This section follows a search among 11 films with (010) faces that contain molybdenum for a surface energy of 3.369 J/m², within 0.070 J/m², in which the candidates are calculated one at a time with PBEsol in Quantum ESPRESSO.

Previous calculations have already established the mean nearest-neighbour distance of the candidates, and these values are listed here.

| candidate | crystal structure | film | mean nearest-neighbour distance (Å) |
|---|---|---|---|
| Li2VMoO4(010) | C2/m | 6.9 Å | 1.9508 |
| MoP2(010) | Cmc2_1 | 11.1 Å | 2.2644 |
| NbMo5(010) | Cmmm | 8.9 Å | 2.6604 |
| Hf2TiMoC4(010) | C2/m | 4.7 Å | 2.1258 |
| WMo4(010) | Fmmm | 6.7 Å | 2.6531 |
| W2Mo(010) | Fmmm | 4.5 Å | 2.5704 |
| HfMoSi(010) | Pnma | 6.9 Å | 2.5542 |
| TaWMo(010) | Amm2 | 6.8 Å | 2.7054 |
| W3MoSi8(010) | Immm | 7.8 Å | 2.5362 |
| TiMo3CN(010) | Imm2 | 6.4 Å | 2.0352 |
| W3Mo2(010) | Fmmm | 4.4 Å | 2.5645 |

Among films with (010) faces that contain molybdenum, a larger mean nearest-neighbour distance has mostly gone together with a higher surface energy in earlier results. The search makes use of this tendency. A first calculation, for TiMo3CN(010), gives 2.259 J/m². Being too low, this points towards a larger mean nearest-neighbour distance. The candidate W3MoSi8(010), with a mean nearest-neighbour distance of 2.5362 Å, gives 2.709 J/m². This is too low, so a crystal with a larger mean nearest-neighbour distance comes next: TaWMo(010), whose mean nearest-neighbour distance is 2.7054 Å. It gives 3.334 J/m². The value lies within the tolerance, so this is the crystal the search was meant to find.